The minimum direct gap of LiC (Immm) should reach 3.941 eV, within 0.010 eV. The biaxial strain in the (001) plane needed for this is found from r2SCAN calculations in GPAW 26.7.0. Before these calculations, the structures had been relaxed with PBEsol. Calculations are available only at the following settings: -0.8, 0, +0.8 and +1.6 %.

At 0 %, the first run yields 3.796 eV.

This is too low, and one run does not show which way to go. A second run at +1.6 % gives 3.938 eV. The target of 3.941 eV is thus met within the tolerance, and the search stops here.